# Matching a required minimum direct gap of SiO2 (Cc) through the strain along [010] under uniaxial stress

This search looked for the strain along [010] under uniaxial stress that gave SiO2 (Cc) a minimum direct gap of 7.561 eV, within 0.005 eV. The minimum direct gap was calculated with HSE06@PBE, using GPAW. For the geometry, structures that had previously been relaxed with r2SCAN were used. Calculations could be done only for the settings -3.6, -2.4, -1.2 and 0 %, and no values between or beyond these were available.

The first setting tried was -2.4 %, and the result was 7.597 eV. The value was above the target. Since one run could not show the direction, a second run was made at -3.6 %, which gave 7.629 eV. A straight line through the last two runs reached the target at about -1.0 %. The nearest available setting was -1.2 %, which gave 7.563 eV. The result was within the tolerance, and the search ended here after three runs.

The runs were recorded in the table below in the same order as they were made.

```
strain (%)  minimum direct gap (eV)
-2.4                          7.597
-3.6                          7.629
-1.2                          7.563
```